The density of Ru5Si3 (Pbam) is to be brought to 9.31 g/cm³, within 0.01 g/cm³, by choosing the biaxial strain in the (001) plane. Calculations use PET-OMat-S in UPET. Only the settings -0.8, 0, +0.8 and +1.6 % are available for calculation.

Starting at +0.8 %, the result is 9.23 g/cm³. The last result was too low. The relevant physical fact is that stretching a crystal usually lowers its density. Accordingly, -0.8 % was chosen next. This run gave 9.39 g/cm³. The last two runs, joined by a straight line, point to about 0.00 %. The closest available setting, 0 %, gives 9.31 g/cm³. This is within the tolerance. The search is complete.